## Searching among crystals that contain sodium for a prescribed formation energy

There are 9 crystals that contain sodium to choose from, and the aim is a formation energy of -0.43 eV/atom, within 0.03 eV/atom. Each candidate's formation energy is computed separately at the PBEsol level in VASP. The volume per atom of every candidate is already known from previous calculations. The values are as follows.

| candidate | volume per atom (Å³) |
|---|---|
| NaLi5P2 (P3m1) | 15.854 |
| NaLaPt10 (P6/mmm) | 17.911 |
| NaCdC12 (P6/mmm) | 12.897 |
| Na4ZnAsP (R3m) | 25.519 |
| NaLaZr2O6 (Pmma) | 13.383 |
| NaNiO2 (P6_3/mmc) | 11.624 |
| KNaAg4S3 (Cm) | 20.960 |
| NaTlO2 (R-3m) | 13.488 |
| NaLuPd6O8 (Pm-3) | 11.600 |

In earlier results for crystals that contain sodium, the volumes per atom and formation energies have mostly risen together, a larger volume per atom usually meaning a higher formation energy. The selection follows this pattern.

We begin with NaNiO2, which gives -0.87 eV/atom. The next candidate, NaTlO2, has a larger volume per atom, namely 13.488 Å³, since the last result was too low. Its value is -1.15 eV/atom. Contrary to the rule of thumb, NaTlO2 has moved away from the target, and so the volume per atom cannot be the only factor. We carry on with the remaining candidates. To raise the result, a candidate with a larger volume per atom is needed, and NaLaPt10 (17.911 Å³) is calculated next, giving -0.41 eV/atom. As the value lies within the tolerance of the target, this crystal is the one sought, found after three runs.